For BaF2 (fluorite), the question is which pressure gives a Grüneisen parameter of 1.47 within 0.03. Each run is a PBEsol calculation in Quantum ESPRESSO. Calculations are available only at 0, 4, 8 and 12 GPa.

The search begins at 0 GPa with a result of 1.72. Because the first run, at the end of the range, gave too high a value, all remaining candidates lie on one side. The next is 4 GPa, with a result of 1.48. This satisfies the tolerance. No more settings are tried.